Searching among elemental crystals for a given elastic constant C12

In this exercise, the elastic constant C12 of 15 elemental crystals is calculated candidate by candidate with PET-OMat-S in UPET, until one is found at 54.8 GPa within 8.0 GPa. The volume per atom of each candidate is known from earlier calculations and is listed in the following table.

```
candidate,structure,volume per atom (Å³)
Sr,fcc,54.862
Ge,Pm-3m,19.743
Mo,bcc,15.789
Se,Pm-3m,22.785
Re,hcp,15.040
K,fcc,73.615
Co,hcp,10.791
Ga,I4/mmm,18.855
Sn,diamond,36.831
Ni,bcc,10.830
Ni,fcc,10.765
Au,bcc,18.004
C,R-3,5.673
La,fcc,36.645
Gd,hcp,32.687
```

The choice is guided by a tendency seen in earlier results for elemental crystals: a larger volume per atom mostly goes with a lower elastic constant C12. Starting with Sr, we obtain 10.2 GPa. This is too low, so a crystal with a smaller volume per atom is taken next: Sn, with a volume per atom of 36.831 Å³. It gives 26.4 GPa. Since the value is too low, the next candidate should have a smaller volume per atom. We choose Gd (32.687 Å³), which gives 14.7 GPa. The result for Gd does not follow the expected tendency, moving away from the target. We conclude that the volume per atom is not all that counts and carry on. Since the value is too low, the next candidate should have a smaller volume per atom. We choose Ge (19.743 Å³), which gives 30.4 GPa. Too low a value calls for a smaller volume per atom. The next candidate is Re, at 15.040 Å³, and it yields 254.2 GPa. The last two results suggest, on a straight line, a volume per atom of about 19.230 Å³. We therefore calculate Ga, whose volume per atom of 18.855 Å³ is the closest remaining, and obtain 56.4 GPa. The value is within the tolerance of the target, and this crystal is the one sought.